The question here is which of 11 crystals that contain indium has a minimum direct gap of 0.65 eV, within 0.09 eV. The minimum direct gap is calculated for one candidate at a time with r2SCAN+D3(BJ) in GPAW. All calculations start from structures relaxed earlier with PBE.

The following table gives the known mean atomic mass of every candidate.

| candidate | structure | mean atomic mass (u) |
|---|---|---|
| K4LiInF8 | C2/m | 30.72 |
| Al2Ga3InN6 | P3m1 | 38.50 |
| In2AsP | P3m1 | 83.88 |
| AlInSbAs | R3m | 84.62 |
| AlGaInAs3 | P3m1 | 72.72 |
| GaInAsP | P3m1 | 72.61 |
| AlGaIn2O6 | P-6m2 | 42.23 |
| GaInP2 | P-4m2 | 61.62 |
| AlIn5P6 | P3m1 | 65.58 |
| Ga5InAs6 | Cm | 76.08 |
| AlInCu2Se4 | P-3m1 | 73.10 |

Within crystals that contain indium, earlier results show that the minimum direct gap is mostly smaller where the mean atomic mass is higher. This tendency guides the selection. The first candidate is AlGaIn2O6, with a minimum direct gap of 2.48 eV. With the value too high, GaInAsP follows, having a higher mean atomic mass of 72.61 u. It gives 0.53 eV. With the value too low, AlIn5P6 follows, having a lower mean atomic mass of 65.58 u. It gives 1.20 eV. After three runs, the search ends without a match. Going by the results so far and the rule that guided the search, the wanted crystal should have a mean atomic mass between 65.58 u and 72.61 u, yet none of the untried candidates falls in that range. The closest result was that of GaInAsP, with 0.53 eV.